Which biaxial strain in the (001) plane brings the strain normal to the plane of K2SnBr6 (P4/mnc) to -2.18 %? We accept anything within 0.20 %. To find out, we run PBE in VASP 6.6.1. There are runs at -2.4, -1.2, +1.2 and +2.4 %. Those are the only settings we can use.

The search begins at +1.2 %, which gives -1.15 %.

The value came out too high. What we know is that a crystal that is stretched in a plane usually gets thinner across it. So +2.4 % is the sensible next step. It gives -2.29 %.

This is close enough to -2.18 %. We are done, after two runs.

Interpolating between the runs, exactly -2.18 % would come at about +2.28 %.